We determine the biaxial strain in the (100) plane at which the density of Hf2SiSnO8 (I-4m2) reaches 7.31 g/cm³ within 0.02 g/cm³, using PBE calculations in CP2K. We considered exclusively the values -2, -1, 0, +1 and +2 %.

Initially, at +1 %, the value is 7.14 g/cm³.
At this stage the result is too low. It is known that stretching a crystal usually lowers its density. The search therefore moves to 0 %, which yields 7.22 g/cm³.
Linear estimation from the last two points suggests about -1.1 %, so -1 % is run next, yielding 7.31 g/cm³.
This lies within the tolerance of the target, so the search ends after three runs.